### Control of the in-plane stress of Mo2C (CdI2 type) by the biaxial strain in the (10-10) plane

Calculations with WC in SIESTA locate the biaxial strain in the (10-10) plane at which the in-plane stress of Mo2C (CdI2 type) comes to 7.5 GPa, accepting a deviation of 0.9 GPa. We compute this quantity only at -1.5, -0.75, +0.75 and +1.5 %.

Starting at −0.75 %, we obtain a value of −4.4 GPa. Because more stretching needs more tensile stress and the present value is too low, we choose +1.5 % as the next setting. It gives 8.1 GPa.

This run satisfies the tolerance and completes the search. An interpolation between the calculated points reaches 7.5 GPa exactly at about +1.392 %.